Among 10 films with (001) faces, we seek one whose net spin moment per atom is 0.775 μB within 0.050 μB, calculating candidates one by one with LDA in SIESTA. Geometries come from a separate, earlier relaxation with PBEsol. The table below lists the density of states near the Fermi level of every candidate, taken from earlier calculations.

| candidate | crystal structure | film | DOS within 0.2 eV of the Fermi level (states/eV per atom) |
|---|---|---|---|
| Co2NiPt(001) | – | 9 Å, Ni at the surface | 1.409 |
| GaMo4S8(001) | F-43m | 4.8 Å | 0.391 |
| NiPd(001) | C2/m | 4.3 Å | 1.716 |
| MnFe2(001) | Fmmm | 11.9 Å | 1.308 |
| FeB(001) | Pnma | 7.9 Å | 0.721 |
| BaSrVO4(001) | – | 13 Å, Ba at the surface | 0.324 |
| Fe2MoB4(001) | Immm | 12.5 Å | 0.579 |
| MnSe2(001) | Pa-3 | 8.7 Å | 0.704 |
| FeCo2Pd2(001) | C2/m | 10.4 Å | 1.013 |
| Fe2Si(001) | I4/mmm | 4.4 Å | 1.156 |

The choice is guided by earlier results for films with (001) faces: in these, a higher density of states near the Fermi level mostly comes with a larger net spin moment per atom.

For MnFe2(001), the first candidate, the result is 1.677 μB. A value that is too high calls for a lower density of states near the Fermi level, so Fe2MoB4(001), whose density of states near the Fermi level is 0.579 states/eV per atom, is calculated next, giving 0.294 μB. A linear estimate from the last two results places the target near a density of states near the Fermi level of 0.833 states/eV per atom. The closest remaining candidate is FeB(001) (0.721 states/eV per atom), which yields 0.791 μB. This is the crystal sought, and the search ends.